The volume per atom of BN (P6_3/mmc) as a function of strain along [11-20] under uniaxial stress

We ask at which strain along [11-20] under uniaxial stress the volume per atom of BN (P6_3/mmc) reaches 8.437 Å³, within 0.020 Å³, and answer with LDA calculations in GPAW. Runs are available at -2.4, -1.2, 0, +1.2 and +2.4 % and at no other setting.

We start at 0 % and obtain 8.594 Å³. It is known that stretching a crystal usually gives it more volume. As the present result is too high, the search continues with −1.2 % and finds 8.509 Å³. Drawing a straight line through the last two results places the target near −2.2 %. We take −2.4 %, the nearest setting we can use, and obtain 8.425 Å³. The value is close enough to the target, so the search concludes after three runs.

The table that follows summarizes the runs above, ordered as we make them.

| strain (%) | volume per atom (Å³) |
|---|---|
| 0 | 8.594 |
| −1.2 | 8.509 |
| −2.4 | 8.425 |